The aim is to determine the pressure at which the mean nearest-neighbour distance of NaN3 (R-3m) reaches 1.497 Å to within 0.002 Å. The question is addressed through calculations with PET-OMAD-S in UPET. Runs were possible at 0, 1.5, 3 and 6 GPa only, and the discussion below is confined to these settings.

At 0 GPa, the initial calculation yields a value of 1.511 Å.

At 1.5 GPa, the calculation gives 1.498 Å. This setting was selected because the preceding value was too high and because pressure usually brings the atoms closer together.

The deviation from the target is within the tolerance. The search is accordingly complete after two runs.